Calculations with PBE, performed in the unnamed plane-wave code, are used to locate the share of S replaced by Se at which NbCu3S4 (P-43m) has an effective hole mass of 0.76 mₑ, within 0.01 mₑ. Within this study, a crystal can be computed at 0, 25, 50, 75 and 100 % only.

Starting at 75 % gives a value of 0.65 mₑ. This is too low, and a single run does not show which way to go, so a second run is made at 100 %. It gives 0.64 mₑ. The change was in the wrong direction, and the next calculation is placed on the other side, at 50 %. The result is 0.69 mₑ. The step helped but fell short, so the setting is pushed on to 25 %, giving 0.76 mₑ. That is close enough to the target of 0.76 mₑ, so the search stops after four runs.